Among 13 crystals that contain arsenic, one with a Young's modulus of 109.0 GPa, within 2.0 GPa, is sought. Candidates are calculated one at a time with PET-MAD-S 1.6+D3(BJ) in UPET. From earlier calculations, the mean nearest-neighbour distance of every candidate is already known.

```
candidate      structure  mean nearest-neighbour distance (Å)
Al6SbAsP4             Cm                               2.3918
AlInSbAs            P3m1                               2.5462
Ga6In6Sb9AsP2         P1                               2.5580
Al4SbAs3             R3m                               2.4720
Ga4InAs5             I-4                               2.4613
Ga4SbAs2P             Cm                               2.4185
AlGaIn4As6            Cm                               2.5048
Al5AsN4              I-4                               1.9529
AsP5                  Cm                               2.2420
Al4GaAs5              Cm                               2.4448
Al2AsP             P-4m2                               2.3920
SrSiAs2            I-42d                               2.5338
In6SbAsP4             Cm                               2.5706
```

Among crystals that contain arsenic, a larger mean nearest-neighbour distance mostly goes with a lower Young's modulus, according to earlier results. The choice of candidate follows this.

1. Calculated first, Al4GaAs5 gives a Young's modulus of 100.9 GPa.
2. That lies below the target. Choosing a smaller mean nearest-neighbour distance leads to Ga4SbAs2P, at 2.4185 Å, which gives 99.4 GPa.
3. Against expectation, the value for Ga4SbAs2P moves off target. Other factors besides mean nearest-neighbour distance play a part, and the search goes on. Since the value is too low, Al2AsP follows, with its smaller mean nearest-neighbour distance of 2.3920 Å. The result is 109.5 GPa.

It is therefore the crystal that was sought, and no further candidates need checking.